# A target effective electron mass among crystals of three elements

The search covers 12 crystals of three elements and seeks an effective electron mass of 0.28 mₑ, within 0.02 mₑ. Each step is one rev-vdW-DF2 calculation in VASP. Structures had been relaxed with PBE before these calculations.

The minimum direct gap of each candidate is known from earlier calculations and listed below.

| candidate | structure | minimum direct gap (eV) |
|---|---|---|
| Al5GaN6 | Cm | 3.60 |
| MgGeO3 | C2/c | 2.52 |
| ZnSiN2 | R-3m | 2.64 |
| MgZnF4 | I4_1/amd | 4.31 |
| K2SiO3 | C2/c | 2.65 |
| K2GeO3 | C2/c | 2.50 |
| ZrTiO4 | P4/nbm | 2.90 |
| K2CO3 | C2/c | 3.62 |
| Zr3HfS8 | I-42m | 1.14 |
| Si5GeN8 | I-4 | 3.69 |
| Zr3GeO8 | P2/m | 2.25 |
| Ge2SnN4 | R3m | 0.76 |

Since earlier results for crystals of three elements mostly pair a larger minimum direct gap with a larger effective electron mass, the search is guided by the minimum direct gap.

1. For K2CO3, the first candidate, the effective electron mass is 0.60 mₑ.
2. The value exceeds the target, so the choice moves to a smaller minimum direct gap. ZrTiO4 (2.90 eV) gives 3.11 mₑ.
3. ZrTiO4 moved the result away from the target, against the rule of thumb. So minimum direct gap is not all that counts. The search continues. To lower the result, the next crystal has a smaller minimum direct gap: Zr3HfS8, 1.14 eV, giving 0.28 mₑ.

This is the crystal sought, and the search stops here after three runs.